A search among crystals of three elements for a crystal with a given effective electron mass

This protocol describes a search through 11 crystals of three elements for an effective electron mass of 1.120 mₑ, within 0.040 mₑ. The candidates are calculated one by one with CP2K 2026.2 at the LDA level. Previous calculations provide the minimum direct gap of all candidates, and we summarise them in the table that follows.

\begin{tabular}{lr}
\hline
candidate & minimum direct gap (eV) \\
\hline
Al5Sb4As (R3m) & 0.54 \\
Bi2SeO2 (I4/mmm) & 1.37 \\
MgSnO3 (R-3) & 3.00 \\
SiSnS4 (P-4m2) & 1.31 \\
AlBi3O6 (R3) & 2.31 \\
CuAsF4 (R-3m) & 0.80 \\
Al4As3P (R3m) & 2.08 \\
Ca3SbCl3 (Pm-3m) & 1.54 \\
MgCO3 (R-3c) & 5.69 \\
AsNO (I2\_12\_12\_1) & 3.59 \\
Sn2Se3S (P3m1) & 0.76 \\
\hline
\end{tabular}

Earlier results for crystals of three elements show that those with a larger minimum direct gap mostly have a larger effective electron mass. This guides the choice of the next candidate. The first candidate is Sn2Se3S. Its effective electron mass comes out as 0.255 mₑ. The value falls short of the target. A candidate with a larger minimum direct gap is AsNO (3.59 eV), and its result is 0.906 mₑ. Since we are below the target, we move to a larger minimum direct gap. MgCO3, at 5.69 eV, gives 1.146 mₑ. Hence this crystal is the one we set out to find, and the search ends.